Which of 9 crystals of space group Pmn2_1 has a formation energy of -1.8499 eV/atom, within 0.0500 eV/atom? To answer this, we calculate the formation energy with LDA in CP2K 2026.2, one candidate at a time.

Each candidate's mean nearest-neighbour distance has been calculated before, and the values are summarised below.

```
candidate  mean nearest-neighbour distance (Å)
GaAlSb2                                 2.6263
Ge7Sn                                   2.4431
Ga2PN                                   2.0457
In2NCl                                  2.3336
GeSnO4                                  1.9154
Ga2NCl                                  2.1397
ScInN2                                  2.0868
Al2NCl                                  2.0708
CuAg2Sn                                 2.7867
```

Among crystals of space group Pmn2_1, earlier results show a general pattern: where the mean nearest-neighbour distance is larger, the formation energy is mostly higher as well. This helps guide the search. We begin with CuAg2Sn. Its formation energy comes out as 0.0500 eV/atom. This is above the target. A smaller mean nearest-neighbour distance should help. GeSnO4 has a mean nearest-neighbour distance of 1.9154 Å, and its result is -1.8827 eV/atom. Since the result lies within the tolerance of the target, this is the crystal we were searching for.